This search looks for the pressure at which the change in volume per atom of SnF4 (C2/c) equals -6.832 %, to within 0.200 %. All runs are done with rVV10 in the unnamed plane-wave code. Runs can only be done at 1, 2, 3 and 4 GPa.

At 3 GPa, the first value is -5.684 %. The value is too high. With only one run the direction is unknown, so the next run is at 2 GPa. It gives -4.218 %. A straight line through the last two runs reaches the target at about 3.8 GPa. The nearest available setting is 4 GPa, which gives -6.938 %. That lies within the tolerance around the target of -6.832 %. The search stops here.

For reference, the runs described so far are listed below in their original order.

| pressure (GPa) | change in volume (%) |
|---|---|
| 3 | -5.684 |
| 2 | -4.218 |
| 4 | -6.938 |